Search among 13 crystals of space group C2 for an effective hole mass of 0.6 mₑ, within 0.1 mₑ. Each candidate is calculated separately with PBE, using VASP. For each candidate, the band gap is already available from previous calculations:

| candidate | band gap (eV) |
|---|---|
| NaLiB2O4 | 6.68 |
| Al5Sb2As2P | 1.25 |
| Ga6AsP5 | 1.32 |
| RbKBi2O4 | 2.03 |
| Si2Se3S | 2.46 |
| Zr3Si3N8 | 1.61 |
| LuScTa2O8 | 3.85 |
| SrCaZr2Nb4O16 | 3.17 |
| Si3GeO8 | 4.65 |
| ScB3O6 | 4.19 |
| Sc2Al2GaInN6 | 1.75 |
| Sc3AlGa2B2N8 | 2.44 |
| YSc2AlGaInN6 | 1.69 |

In earlier results for crystals of space group C2, the band gap and the effective hole mass mostly rise together: a larger band gap, a larger effective hole mass. This trend guides the search among the candidates.

The first candidate is NaLiB2O4. Its effective hole mass comes out at 3.1 mₑ.

Since the value exceeds the target, we move to a smaller band gap and take Sc3AlGa2B2N8, whose band gap is 2.44 eV. The result is 1.2 mₑ.

Too high, so a smaller band gap is chosen: Ga6AsP5, at 1.32 eV. Result: 0.2 mₑ.

A straight line through the last two results puts the target at a band gap of about 1.77 eV. Of the remaining candidates, Sc2Al2GaInN6 comes nearest (1.75 eV). It gives 0.5 mₑ.

The result is within the tolerance, so this is the crystal that was looked for.